Ni2PdPtSi4 (Pm): biaxial strain in the (010) plane required for a target in-plane stress

At which biaxial strain in the (010) plane does the in-plane stress of Ni2PdPtSi4 (Pm) come to -2.070 GPa, within 0.400 GPa? This is determined with LDA in GPAW 26.7.0. The accessible settings are limited to -2, -1, +1 and +2 %.

Starting at +2 %, the result is 4.096 GPa.

As more stretching needs more tensile stress and the result so far is too high, the search moves to -1 %, giving -1.881 GPa.

The result matches the target of -2.070 GPa within tolerance, and no further runs are needed.